I searched 11 crystals that contain gold for a density of 9.192 g/cm³ within 0.300 g/cm³. The density of each candidate was computed individually with PBEsol in VASP 6.6.1. Below, each candidate is listed with its mean atomic mass, which is already known.

| candidate | structure | mean atomic mass (u) |
|---|---|---|
| ScAuSn | half-Heusler | 120.21 |
| AuAs3 | P4/mmm | 105.43 |
| In5AgAu4 | Pm | 146.98 |
| NaAgAu2F8 | I422 | 56.40 |
| Zr2InNiAu | Cmmm | 110.59 |
| In2Ag5Au | C222 | 120.75 |
| Hf2Au | I4/mmm | 184.65 |
| CuAgAu2 | Heusler | 141.34 |
| CdAuP3 | C2/m | 80.46 |
| InAu4As | F-43m | 162.94 |
| GaAuO3 | C2/c | 62.94 |

The choice was guided by earlier results for crystals that contain gold, in which a higher mean atomic mass mostly came with a higher density.

I began with GaAuO3, which gave 8.741 g/cm³.

As the result was below the target, the next candidate needed a higher mean atomic mass. CdAuP3, with 80.46 u, gave 6.756 g/cm³.

Against expectation, CdAuP3 moved the value away from the target, and the mean atomic mass is therefore not the whole story. To bring the value up, I chose Zr2InNiAu, whose mean atomic mass is higher at 110.59 u. Its result was 9.998 g/cm³.

A straight line through the last two results put the target at a mean atomic mass of about 103.10 u. Of the remaining candidates, AuAs3 came nearest (105.43 u) and gave 8.990 g/cm³.

Its value matches the target of 9.192 g/cm³ within the tolerance, so this is the crystal I was looking for.